# Finding the right share of Zr replaced by Ru for a chosen gap between filled and empty levels in ZrO2 (P2_1/c)

The question here is which share of Zr replaced by Ru brings the gap between filled and empty levels of ZrO2 (P2_1/c) to 6.213 eV, within 0.200 eV. We answer it with HISS calculations in the unnamed code. Runs are possible at 0, 6.25, 12.5 and 25 %, and at no other settings.

To begin with, a run at 12.5 % gives 3.313 eV.

That lies below the target. To see which way to go, a second run is made at 0 %, and it gives 6.153 eV.

That is within the tolerance, so the search ends here after two runs.